**Tuning Ga2O3 (C2/m) to a set minimum direct gap through the biaxial strain in the (100) plane**

Question: at which biaxial strain in the (100) plane does the minimum direct gap of Ga2O3 (C2/m) reach 2.311 eV, within 0.010 eV? Calculations with PBEsol in VASP answer it. Runs are available only at -2.4, -1.2, 0, +1.2 and +2.4 %.

The first run is at +1.2 %. It gives 2.181 eV. The value is below the target. With one run the direction is not known, so the second run is at -1.2 %. Result: 2.278 eV. A straight line through the two latest runs meets the target at about -2.0 %. At -2.4 %, the nearest setting, the run gives 2.317 eV. This is within the tolerance. The search ends.